At which strain along [100] under uniaxial stress does the volume per atom of ReMoO6 (P4/mmm) reach 13.492 Å³, to within 0.020 Å³? Calculations with r2SCAN in the unnamed code answer this. No setting other than -2, -1, 0, +1 and +2 % can be run.

First run at 0 %: the result is 13.371 Å³.

The value so far is too low. Since stretching a crystal usually gives it more volume, the next setting is +2 %, on the side this points to. It gives 13.597 Å³.

A straight line through the two latest points meets the target at roughly +1.1 %. Next is +1 %, the nearest available, giving 13.483 Å³.

That meets the target of 13.492 Å³ within the tolerance, so no further runs are needed.

Table of runs, in order of calculation.

| strain (%) | volume per atom (Å³) |
|---|---|
| 0 | 13.371 |
| 2 | 13.597 |
| 1 | 13.483 |